We want the minimum direct gap of AlGa2Sb3 (Imm2) to equal 1.63 eV, within 0.04 eV. The setting we vary is the pressure. Each run is a PBE0@PBE calculation in GPAW. All structures had been relaxed in advance. That relaxation used PBE, a different method. Only the following settings can be chosen for a run: 0, 1.5, 3, 4.5 and 6 GPa.

Let us start with 0 GPa. The result is 1.40 eV. A result that is too low at the outermost setting leaves only one direction open. The subsequent run therefore used 3 GPa, for which the value was 1.86 eV. A straight line through the two latest points crosses the target at roughly 1.5 GPa. So we go to 1.5 GPa, the nearest setting. This gives 1.64 eV. This result is within the tolerance. No more runs are needed.